## Selecting among crystals that contain silicon by formation energy

Which of 10 crystals that contain silicon reaches a formation energy of -0.442 eV/atom, within 0.100 eV/atom? Candidates are calculated one after another with MACE-MPA-0 in MACE. The candidates and their mean nearest-neighbour distances, from earlier calculations:

| candidate | structure | mean nearest-neighbour distance (Å) |
|---|---|---|
| GdYSi4 | I-4m2 | 2.581 |
| TiSiO4 | C2 | 1.707 |
| LaY3Si6N8O6 | Cm | 1.810 |
| SrSiGePbO6 | Pmmm | 2.028 |
| MgSi2SnO6 | C2/c | 1.753 |
| FeSi | P2_13 | 2.259 |
| NaAlSi | P4/nmm | 2.737 |
| TaSiGe | F222 | 2.630 |
| CoRuSiGe | Pmn2_1 | 2.379 |
| Si2Ge3Pb2C | Pmm2 | 2.255 |

For crystals that contain silicon, earlier results link a larger mean nearest-neighbour distance to a higher formation energy in most cases. This trend guides which candidate comes next.

The search starts with MgSi2SnO6: formation energy is -2.618 eV/atom. To raise the value, CoRuSiGe (mean nearest-neighbour distance 2.379 Å, so larger) is tried: -0.382 eV/atom. This is close enough to -0.442 eV/atom. The crystal sought has been found after two runs.